NbB2 (P6/mmm): biaxial strain in the (11-20) plane needed for a given volume per atom

Goal: find the biaxial strain in the (11-20) plane at which the volume per atom of NbB2 (P6/mmm) reaches 9.4 Å³, within 0.1 Å³. Calculated with PBEsol in the unnamed plane-wave code. We can compute at -1, 0, +1 and +2 % and at no other settings.

At 0 % the value is 9.1 Å³.

The result is too low. From physics, stretching a crystal usually gives it more volume. So the search goes to +2 %. It gives 9.4 Å³.

That is within the tolerance. We stop here.